### Finding the biaxial strain in the (001) plane that gives Zn2Cd2TeSe3 (Cm) a target minimum direct gap

Which biaxial strain in the (001) plane gives Zn2Cd2TeSe3 (Cm) a minimum direct gap of 0.778 eV, to within 0.010 eV? Runs with r2SCAN in GPAW 26.7.0 settle the question. Only the settings -4.5, -3, -1.5 and 0 % are available for runs.

At −4.5 %, the first calculation yields 0.600 eV. Since the first run sits at an end of the available range and falls short of the target, the search continues on the one side that is left. The next run uses −3 % and gives 0.707 eV.

The last two runs, joined by a straight line, suggest about −2.0 %. The closest available choice is −1.5 %, and it yields 0.781 eV. This lies within the tolerance, so the search stops.